The runs below search 10 crystals that contain sodium for one whose maximum zone-centre phonon frequency without LO shift is 226.98 cm⁻¹, allowing 20.00 cm⁻¹ either way. Each run covers one candidate and uses PET-MAD-S 1.6+D3(BJ) in UPET 0.3.1. For each candidate, the volume per atom is already known from previous calculations. These values are listed below.

| candidate | structure | volume per atom (Å³) |
|---|---|---|
| CsNa2CuTe2 | P4mm | 35.54 |
| NaYF4 | R-3m | 13.61 |
| NaLi3H8N4 | C2 | 8.59 |
| NaTaO3 | R-3 | 12.55 |
| NaBrF | I4/mmm | 18.81 |
| NaIn2AgS4 | C2/m | 20.28 |
| CsNa2CuSe2 | P4mm | 30.04 |
| CsNa2CuS2 | P4mm | 27.35 |
| NaBiF4 | R-3m | 14.69 |
| Na2CdCl2F2 | P4/mmm | 23.27 |

Within crystals that contain sodium, previous results show an opposite trend between the two properties: as the volume per atom increases, the maximum zone-centre phonon frequency without LO shift mostly decreases. The next candidate is chosen with this in mind.

First, CsNa2CuS2 is calculated. Its maximum zone-centre phonon frequency without LO shift is 377.13 cm⁻¹. The last result is too high, so a crystal with a larger volume per atom is next: CsNa2CuSe2, whose volume per atom is 30.04 Å³. It gives 262.69 cm⁻¹. Too high, so the next choice is CsNa2CuTe2, whose volume per atom is larger (35.54 Å³). The result is 224.34 cm⁻¹. This is the crystal that was looked for, found after three runs.